This section looks for an effective hole mass of 1.264 mₑ among 14 crystals that contain mercury, with a tolerance of 0.040 mₑ. Calculations use r2SCAN+D3(BJ) in VASP and are done one by one.

The band gap of each candidate is known from earlier calculations:

| candidate | structure | band gap (eV) |
|---|---|---|
| K2Hg3Ge2S8 | C2 | 1.7 |
| HgPbSe2 | R3m | 0.8 |
| Hg4Se3S | Pm | 1.2 |
| Hg4Se3S | Cm | 1.3 |
| HgI2 | P4_2/nmc | 1.5 |
| Hg2TeO4 | P2/c | 0.8 |
| K2Hg3Pb2S8 | C2 | 1.0 |
| HgTe | P3_221 | 0.7 |
| Cd5HgSe3S3 | P3m1 | 0.8 |
| HgCl | I4/mmm | 2.7 |
| Hg3AsSe3SI | P6_3mc | 1.6 |
| Hg2ICl | I4mm | 2.0 |
| HgS | P3_221 | 1.7 |
| HgSnSe2 | R3m | 0.4 |

In earlier results for crystals that contain mercury, band gap and effective hole mass mostly rise together. We pick candidates with this in mind.

The search begins with Hg4Se3S (Pm). The calculated effective hole mass is 0.729 mₑ.

The value is below the target, so we pick a larger band gap. Hg2ICl has 2.0 eV and gives 0.829 mₑ.

The result falls short of the target. We move to HgCl, with a larger band gap of 2.7 eV, and get 1.228 mₑ.

This crystal matches the target. No further candidates are needed.